## Solving for biaxial strain in the (110) plane: the maximum atomic spin moment of Fe7Co4Ni3 (P4/mmm)

We look for the biaxial strain in the (110) plane that brings the maximum atomic spin moment of Fe7Co4Ni3 (P4/mmm) to 2.669 μB within 0.005 μB, using PBEsol in the unnamed code. Runs are possible at -2.4, -1.2, 0, +1.2 and +2.4 %, and at no other setting.

We start at 0 % and obtain 2.721 μB. This exceeds the target, and one point cannot tell the direction. A second run at -2.4 % gives 2.668 μB.

That is close enough to the target 2.669 μB, and the search ends. It takes two runs in total. Interpolating between the runs, exactly 2.669 μB would occur at about -2.35 %.